**ZnCd3Te4 (Amm2): finding the share of Te replaced by Se that gives the wanted formation energy**

Using r2SCAN in GPAW 26.7.0, I searched for the share of Te replaced by Se at which ZnCd3Te4 (Amm2) has a formation energy of -0.7634 eV/atom, within 0.0100 eV/atom. The available runs are at 0, 25, 50, 75 and 100 %, and computing at any other setting was not possible.

I began at 75 % and got -0.7136 eV/atom. That is too high, and one run doesn't show which way to go, so the second run is at 25 %. It gives -0.6075 eV/atom.

Drawing a straight line through the last two points puts the target near 98 %. At 100 %, the closest setting available, the result is -0.7632 eV/atom. With that, the target is met within tolerance and no further runs are needed.